Search over biaxial strain in the (001) plane for Y6ScGaN8 (P2/m), target in-plane stress 7.8 GPa within 0.9 GPa, using PET-OMAD-S in UPET. The settings are limited to -2.4, -1.2, +1.2 and +2.4 %.

Run 1, at -2.4 %, gives -9.5 GPa.

Value too low. Because more stretching needs more tensile stress, the search moves to -1.2 %. Result: -4.6 GPa.

By a linear estimate the target lies at about +1.8 %. Next run at +2.4 %, the nearest setting: 8.1 GPa.

The target of 7.8 GPa is met within tolerance, so the search stops here.